The task is to find the biaxial strain in the (001) plane that brings the minimum optical phonon frequency of CaF2 (fluorite) to 263.05 cm⁻¹, within 1.00 cm⁻¹. Each run is a calculation with PBEsol in GPAW. Only the settings -3, -2, -1 and 0 % are available for the calculations.

We begin at 0 %. The result is 252.88 cm⁻¹.
A first result below the target at the outermost setting leaves only one direction open. The search therefore turns to -2 % and finds 271.21 cm⁻¹.
A linear estimate from the last two runs gives about -1.1 %. The nearest setting we can use is -1 %. There the value is 262.46 cm⁻¹.
The tolerance is met. The search took three runs.